# Target density for Zr2HfCN2 (I4mm) and the biaxial strain in the (001) plane that gets there

The question is at what biaxial strain in the (001) plane the density of Zr2HfCN2 (I4mm) reaches 8.69 g/cm³, to within 0.02 g/cm³. It is answered by calculations with PBE in Quantum ESPRESSO 7.5. For reference, the available settings are 0, +0.8, +1.6 and +2.4 %, and no others.

A first calculation at 0 % comes out at 9.01 g/cm³.

Because stretching a crystal usually lowers its density, and the current value is too high, +0.8 % is the setting to try next. It gives 8.90 g/cm³.

The last two runs, joined by a straight line, point to roughly +2.33 %. Running at +2.4 %, the nearest available, gives 8.69 g/cm³.

Inside the tolerance, so no further runs are needed. Three runs in all.

For the record, every run described above, oldest first:

| strain (%) | density (g/cm³) |
|---|---|
| 0 | 9.01 |
| 0.8 | 8.90 |
| 2.4 | 8.69 |